# Screening sheets that contain rhenium for a target energy above the bulk

We looked for a crystal with an energy above the bulk of 0.59 J/m², within 0.01 J/m², among 9 sheets that contain rhenium. Each candidate was calculated in turn with PBE+D3(BJ) in the unnamed code. The mean nearest-neighbour distance of each candidate was known from earlier calculations and is listed in the following table.

```
candidate           form  mean nearest-neighbour distance (Å)
ReMoSe4         2 layers                               2.5119
ReWSe4          2 layers                               2.5151
Re3Se4Cl        2 layers                               2.4796
Re2WMo2S10  single layer                               2.3834
ReMo4S10    single layer                               2.3904
ReTeS           2 layers                               2.5041
ReMoS4          2 layers                               2.3863
NbReMoS6    single layer                               2.4015
ReW2MoS8    single layer                               2.4043
```

In choosing among the candidates, use was made of earlier results for sheets that contain rhenium: those with a larger mean nearest-neighbour distance had mostly shown a higher energy above the bulk.

1. The search began with ReMo4S10, which gave 0.56 J/m².
2. Since the result was too low, the search moved to ReW2MoS8, a crystal with a larger mean nearest-neighbour distance of 2.4043 Å. Its value was 0.59 J/m².

The crystal examined last was accordingly the one being looked for.